This search seeks the biaxial strain in the (110) plane for which AlAgSe2 (I-42d) has an in-plane stress of -2.295 GPa, with a tolerance of 0.200 GPa. Each run is a PBE+D3(BJ) calculation performed in CP2K. Calculations are available only at the following settings: -3, -1.5, +1.5 and +3 %.

The first run, at +3 %, gives 2.491 GPa. So far the value is too high. It is known that more stretching needs more tensile stress. The search therefore moves to -1.5 %, and the result is -1.219 GPa. The last two results, joined by a straight line, point to about -2.8 %. Calculation at the nearest available setting, -3 %, returns -2.362 GPa. This value satisfies the tolerance, and the search therefore ends.